# Search over pressure for a target density in GaInTeSe (P2/m)

Goal: find the pressure at which GaInTeSe (P2/m) has a density of 6.418 g/cm³ within 0.020 g/cm³, using PBE calculations in VASP. Runs are possible only at 0, 1, 2 and 3 GPa.

Starting at 0 GPa yields 6.117 g/cm³. Next is 2 GPa, chosen because pressure raises the density and the value so far is too low. It gives 6.413 g/cm³. The target of 6.418 g/cm³ is met within the tolerance, and the search is complete after two runs.